This section determines the strain along [010] under uniaxial stress for which the transverse strain of CoCuSiGe (Pmc2_1) is -0.9 % within 0.1 %. All runs use PET-OMat-S in UPET 0.3.1. Runs are available at -2.4, -1.2, +1.2 and +2.4 % and at no intermediate or further settings.

The first run, at -1.2 %, gives 0.4 %.

So far the result is too high. From physics, a crystal that is stretched in one direction usually shrinks across it. Accordingly, +1.2 % was run next, and it gave -0.4 %.

Drawing a straight line through the last two points puts the target near +2.7 %. The run at +2.4 %, the nearest available setting, gives -0.8 %.

Since this is close enough to -0.9 %, the search is complete.